# Finding the pressure at which BeSe (zinc blende) reaches a given minimum direct gap

Consider BeSe (zinc blende). Calculations with PBEsol in VASP 6.6.1 are used to find the pressure at which its minimum direct gap equals 4.838 eV, to within 0.020 eV. In this exercise the calculations can be carried out only at the settings 0, 4, 8 and 12 GPa, so the answer must be chosen from among these values.

We begin at 4 GPa and obtain 4.608 eV. The value is below the target. Since one run alone does not show the direction, we try 12 GPa next and obtain 4.889 eV.

The results at 4 GPa and 12 GPa bracket the target, so we choose 8 GPa between them. This gives 4.827 eV. Since this is close enough to the target of 4.838 eV, no further runs are needed. To hit 4.838 eV exactly, interpolation between the runs suggests a setting of about 8.71 GPa.